### Pressure needed for a target Young's modulus in ZrO2 (P4_2/nmc)

ZrO2 (P4_2/nmc): vary pressure until the Young's modulus is 194 GPa (tolerance 6 GPa). Calculated with r2SCAN using VASP. Runs are available only at 0, 5, 10, 15 and 20 GPa.

Start at 20 GPa. Result: 317 GPa. Result of the first run is above the target. That run already sat at the limit of the range, so the search can only move one way. 10 GPa gives 270 GPa. Still short of the target. Further on at 5 GPa gives 238 GPa. From a linear fit to the last two runs, target near -1.9 GPa. Closest setting 0 GPa gives 196 GPa. That meets the tolerance. No further runs needed.